The target is a band gap of 1.40 eV for HfSe2 (CdI2 type), within 0.01 eV. I varied the shear strain between [11-20] and [1-100] and calculated each setting with G0W0@HSE06 in VASP. Before these calculations, the structures were relaxed with HSE06+D3. I can only run it at 0, +1.12, +2.25 and +3.38 %.

Starting at 0 %, I got 1.45 eV. My first run sat at the very end of the available settings. Its value came out too high. So the search can only move in one direction. I ran +2.25 % next. The result is 1.35 eV. The linear estimate from the last two runs is about +1.1 %. I used +1.12 %, the closest setting, and got 1.40 eV. That result meets the target within the tolerance. No further runs are needed.

Below are all the runs I just described, in the order they were made.

```
strain (%)  band gap (eV)
0                    1.45
2.25                 1.35
1.12                 1.40
```